Finding the strain along [0001] under uniaxial stress that gives HfWCN (P3m1) a wanted mean nearest-neighbour distance

Here we search for the strain along [0001] under uniaxial stress that gives HfWCN (P3m1) a mean nearest-neighbour distance of 2.2112 Å, within 0.0004 Å, using PBEsol in GPAW. Only the settings 0, +0.5, +1 and +1.5 % are available for runs.

A first run at 0 % gives 2.2032 Å. The value is too low. Since stretching a crystal usually moves its atoms apart, the next setting to try is +1 %, which gives 2.2085 Å. Draw a straight line through the last two results: it hits the target near +1.51 %. The nearest setting we can use is +1.5 %, and it gives 2.2112 Å. That is close enough to 2.2112 Å, so we stop.